This search identifies, among 12 crystals that contain ruthenium, a crystal whose density equals 7.50 g/cm³ within 0.20 g/cm³, calculating one candidate at a time (PBE, VASP).

For guidance, the mean atomic mass of each candidate is listed:

| candidate | structure | mean atomic mass (u) |
|---|---|---|
| PdIrRu2Si2 | P-6m2 | 92.8 |
| Ta3Nb4Ru7 | P4mm | 115.9 |
| Fe4PdRu | Cmmm | 71.8 |
| Co2RuMo3Si3 | P3m1 | 65.7 |
| RuPbSe4 | Cmmm | 104.0 |
| Al3RhRu2 | P-3m1 | 64.3 |
| CoNiRuGe6 | C2/c | 72.7 |
| Ti2Ru3W | Cmmm | 97.1 |
| Ru2B3 | P6_3/mmc | 46.9 |
| Fe2NiRu | P4/mmm | 67.9 |
| BaSrZrRuO6 | Pmmm | 51.3 |
| Al2Ru | Pmmn | 51.7 |

Earlier results for crystals that contain ruthenium show that a higher mean atomic mass mostly goes with a higher density, which guides the choice.

1. Al2Ru is tried first, with a density of 5.12 g/cm³.
2. The result falls short of the target. Next is CoNiRuGe6, with a higher mean atomic mass of 72.7 u, which yields 7.47 g/cm³.

The search stops here: this is the crystal sought.